# Candidates with a given density from crystals of space group P-6m2

For 13 crystals of space group P-6m2, the question is which one has a density of 4.788 g/cm³, give or take 0.200 g/cm³. The density of each candidate is calculated in turn with r2SCAN in GPAW 26.7.0. Below, each candidate is shown with its mean atomic mass, which is available in advance.

```
candidate    mean atomic mass (u)
Na2IN                          47
CuScO2                         35
TiMoGe2                        72
Li6CS                          11
NaSrCO3F                       27
ScAlN2                         25
Co4AsC2Cl                      46
Ni4SiGe                        56
W2MoN3                         84
TiNb                           70
Sc2BeP2Se                      40
NbMoN2                         54
HfCo6Si3Ge3                    64
```

For crystals of space group P-6m2, earlier results suggest that the density is mostly higher where the mean atomic mass is higher. Candidates are chosen with this in mind. Starting with Li6CS, the calculation gives 1.440 g/cm³. That is too low, so a crystal with a higher mean atomic mass comes next: CuScO2, with 35 u. It gives 4.772 g/cm³. Here the search is complete. This is the crystal that matches 4.788 g/cm³.